The target was a minimum direct gap of 2.26 eV for SnTeO3 (R3c), within 0.03 eV, reached by varying the pressure. The calculations used PBEsol in the unnamed plane-wave code. Runs were possible only at -2, -1, 0, 0.3, 0.7, 1.5, 3, 5, 7.5 and 10 GPa.

A first calculation at 0.3 GPa returned 2.37 eV. One run above the target left the direction open, so the next was made at 1.5 GPa. It gave 2.31 eV. A linear estimate from the last two runs put the target near 2.50 GPa. The run at 3 GPa, the closest setting available, gave 2.24 eV. The result fell inside the tolerance, so no further runs were made. The search took three runs.